The workflow calculates the electron affinity of 15 films with (110) faces, one at a time. It stops when a result lies within 0.2 eV of 1.8 eV. The calculations use LDA in CP2K. Before these calculations, the structures had been relaxed with PBE.

The following table lists the band gap of each candidate. These values come from earlier calculations.

```
candidate       crystal structure                    film  band gap (eV)
BAs(110)              zinc blende                  10.2 Å            0.5
ScN(110)                rock salt                   9.6 Å            0.4
BN(110)               zinc blende                   9.0 Å            2.2
TiO2(110)                       –  10 Å, O at the surface            1.2
Na4H3F(110)                P4/mmm                  12.0 Å            3.5
InN(110)              zinc blende                   3.6 Å            1.1
Sc2AlN3(110)               I4/mmm                   4.4 Å            1.0
SiGe(110)             zinc blende         9.9 Å, H-capped            1.1
LaOF(110)            half-Heusler                   8.2 Å            4.0
SiC(110)              zinc blende        13.9 Å, H-capped            1.7
Cs2KScCl6(110)              Fm-3m                  15.7 Å            3.6
K2NaCl3(110)               I4/mmm                   6.2 Å            4.6
In2AsP(110)                     –  8 Å, As at the surface            1.0
Y2Si2O7(110)                 C2/m                   5.4 Å            3.5
ZnO(110)              zinc blende                   9.8 Å            1.1
```

The choice of candidates is guided by earlier results for films with (110) faces. In these, the electron affinity is mostly smaller when the band gap is larger. The first calculation is for Y2Si2O7(110). The electron affinity is 3.0 eV. This result is too high. The next candidate therefore has a larger band gap. It is K2NaCl3(110), with a band gap of 4.6 eV. Its result is 1.9 eV. This crystal is the one that was looked for. The search ends here.